Calculations with PBEsol in VASP are used to find the biaxial strain in the (100) plane at which the density of Sr2HfTiO6 (Pmm2) comes to 6.146 g/cm³, within 0.030 g/cm³. The available runs cover -3, -1.5, 0, +1.5 and +3 % and nothing in between.

Starting from 0 %, the calculation gives 6.400 g/cm³.

So far the result is too high, and stretching a crystal usually lowers its density. That points the search toward +1.5 %, where the value becomes 6.270 g/cm³.

A linear estimate from the last two results points to about +2.9 %. We run the nearest available setting, +3 %, and get 6.150 g/cm³.

With the target reached within the tolerance, no further runs are needed. In total the search took three runs.